**The biaxial strain in the (010) plane at which Sc2GeTe2Se2 (Pmm2) reaches a target volume per atom**

This entry records a search for the biaxial strain in the (010) plane that brings the volume per atom of Sc2GeTe2Se2 (Pmm2) to 27.5 Å³, with a tolerance of 0.1 Å³. Each run uses PBE in GPAW 26.7.0. The settings open to calculation are limited to -0.75, 0, +0.75 and +1.5 %.

A first run at 0 % yields 26.8 Å³. At this stage the result is too low. It is known that stretching a crystal usually gives it more volume, so the search moved to +1.5 %, which gave 27.5 Å³. This lies within the tolerance, so the search ends here.